# Matching a target transverse speed of sound within crystals of space group P-31m

The question is which of 9 crystals of space group P-31m has a transverse speed of sound of 1.51 km/s, within 0.04 km/s. The transverse speed of sound is calculated with PBEsol in VASP, one candidate at a time. The following table gives the mean nearest-neighbour distance of the candidates. These values come from earlier calculations.

```
candidate	mean nearest-neighbour distance (Å)
SnSb2O6	2.066
GeSb2O6	2.048
NiP2O6	1.744
CdPb2Cl6	2.690
SrAs2O6	1.927
Ta6CN2	2.152
PbSb2O6	2.070
SrNi2O6	1.901
SrPd2O6	2.014
```

Guide for the search: earlier results for crystals of space group P-31m. In these, the transverse speed of sound is mostly lower where the mean nearest-neighbour distance is larger.

First, SrNi2O6 is tried. Its transverse speed of sound is 2.88 km/s.

Too high. The next pick is Ta6CN2, whose mean nearest-neighbour distance is larger, at 2.152 Å. It gives 3.04 km/s.

The step to Ta6CN2 went the wrong way. The mean nearest-neighbour distance is therefore not the only factor. Since the value is too high, CdPb2Cl6 follows. Its mean nearest-neighbour distance of 2.690 Å is larger. The calculation gives 1.51 km/s.

This is the crystal looked for. The search concludes.